The aim is to find, among 10 crystals that contain silicon, one with a density of 5.52 g/cm³, to within 0.20 g/cm³. Candidates are calculated one after another with PBE, using VASP.

Below, the candidates are listed with their known mean atomic masses.

```
candidate    structure  mean atomic mass (u)
Nb5SiC6           P31m                  47.1
Ni2Pd2Si3Sn         Pm                  66.6
Si3Ge3Sn2C2       Imm2                  56.4
HfTi2TaSi4        Pmm2                  70.9
Nb2MnSi6          C222                  45.5
TiSi2SnO8         Immm                  29.2
TiCdSi2O7           C2                  29.9
Si2GeSnO8         P3m1                  31.3
ZrSi3O8             Pm                  25.3
Pt2RuMo3Si3       P3m1                  95.9
```

Earlier results for crystals that contain silicon show that those with a higher mean atomic mass mostly have a higher density. This guides the choice of the next candidate.

First calculated: ZrSi3O8, giving 2.95 g/cm³. Since the value lies below the target, we take Nb5SiC6, whose mean atomic mass is higher at 47.1 u. Its result is 6.13 g/cm³. The linear estimate from the last two results is a mean atomic mass of about 42.9 u. The closest remaining candidate is Nb2MnSi6 (45.5 u). It gives 5.47 g/cm³. Since this lies within the tolerance, the search ends with this crystal.